For Ru (hcp), the biaxial strain in the (0001) plane is adjusted until the calculated strain normal to the plane lies within 0.060 % of -0.582 %. All runs use PBEsol in GPAW. Only the settings -1, -0.5, +0.5 and +1 % can be computed.

Starting at -1 %, the result is 0.541 %.
It is known that a crystal that is stretched in a plane usually gets thinner across it. With the present value too high, the next run uses +0.5 % and gives -0.286 %.
A straight line through the two most recent runs puts the target at roughly +1.04 %. The next run uses +1 %, the closest possible setting, and yields -0.571 %.
With this result the target of -0.582 % is reached within the tolerance, and the search stops.

A complete record of the runs, in the order carried out, is given below.

| strain (%) | normal strain (%) |
|---|---|
| -1 | 0.541 |
| 0.5 | -0.286 |
| 1 | -0.571 |